The question is simple: for which pressure does the band gap of Si (diamond) come to 1.122 eV, within a margin of 0.005 eV? Calculations with HSE06 in Quantum ESPRESSO supply the answer. The crystal structures had already been relaxed with PBEsol before these calculations were made. The choice is limited, as the calculations can be carried out only at 0, 1.5, 3, 4.5 and 6 GPa.

The first run, at 0 GPa, gives 1.171 eV. The search began at an extreme setting, and the result came out too high. That leaves settings on one side only. Trying 1.5 GPa next gives 1.147 eV. A linear estimate from the last two runs points to roughly 3.1 GPa, so the next run is at 3 GPa, the nearest available, giving 1.122 eV. That is within the tolerance, so the search stops here.